## Determination of the uniaxial strain along x at which GaN (wurtzite) attains a prescribed volume per atom

Calculations with PBE, performed with the unnamed code, are used to establish at which uniaxial strain along x the volume per atom of GaN (wurtzite) comes to 11.97 Å³ within 0.01 Å³. The settings open to calculation are restricted to 0, +0.6, +1.8 and +2.4 %.

The first run, at 0 %, gives 11.76 Å³.

Because the current result is too low and stretching a crystal usually gives it more volume, the search proceeds to +1.8 %. The value found there is 11.97 Å³. The deviation from the target of 11.97 Å³ is within the tolerance, so the search stops here, after two runs in all.